Using the unnamed code and r2SCAN+D3(BJ)+SOC, the formation energy of 11 crystals that contain titanium is calculated one candidate at a time until a value of -1.0791 eV/atom within 0.0400 eV/atom is found. Listed below is the volume per atom of every candidate, as known from earlier calculations.

```
candidate,structure,volume per atom (Å³)
HfTi2VN4,Pmm2,9.698
TiNb2CN2,I4/mmm,10.498
HfTi2MoN4,Pmm2,10.009
Zr3Ti3SiGe2,P-62m,17.653
HfTi2TaN4,Pmm2,10.197
Ti3Nb3SiGe2,P-62m,15.960
Ti2VMoN2,Imm2,11.694
Ti2RuMoN2,Imm2,11.432
Ti5NbC3,P31m,13.099
ZrHfTi2N4,Pmm2,10.562
Ti3Ta3SiGe2,P-62m,15.782
```

Among crystals that contain titanium, a larger volume per atom has mostly gone with a higher formation energy in earlier results. The choice of candidate is guided by this.

The first candidate is Zr3Ti3SiGe2, with a calculated formation energy of -0.8893 eV/atom.

A smaller volume per atom is sought because the last value is too high. The candidate Ti3Nb3SiGe2 (15.960 Å³) is taken and gives -0.6989 eV/atom.

The value obtained for Ti3Nb3SiGe2 moved in the wrong direction, so the volume per atom alone does not decide the outcome. Further candidates are calculated. As the last value lies above the target, Ti5NbC3, with a smaller volume per atom of 13.099 Å³, follows. It yields -0.7284 eV/atom.

With the result too high, ZrHfTi2N4 is calculated next, as its volume per atom of 10.562 Å³ is smaller. The value obtained is -1.8763 eV/atom.

The last two results, joined by a straight line, point to a volume per atom of about 12.324 Å³. The candidate Ti2VMoN2, with 11.694 Å³, lies closest and gives -1.0766 eV/atom.

This result is close enough to -1.0791 eV/atom, and the crystal is taken as the one sought. In total, five runs were made.